Target volume per atom for TiReMo2Te8 (P-6m2): search over pressure

For TiReMo2Te8 (P-6m2), we look for the pressure at which the volume per atom equals 25.70 Å³ to within 0.10 Å³. Each run uses rev-vdW-DF2 in Quantum ESPRESSO 7.5. Runs are possible only at 0, 1, 2, 3 and 4 GPa, so the answer is limited to these settings.

At 3 GPa, the first result is 24.35 Å³. The current result is too low, and pressure lowers the volume per atom. The search accordingly continues with 1 GPa and obtains 25.41 Å³. A straight line through the last two runs reaches the target at about 0.5 GPa. The nearest available setting is 0 GPa, which gives 26.12 Å³. Between the neighbouring settings 0 GPa and 1 GPa, the result passes 25.70 Å³, but neither setting lands within the tolerance. The best available is 1 GPa, which gives 25.41 Å³. Interpolating linearly between the two results gives an estimate of about 0.6 GPa.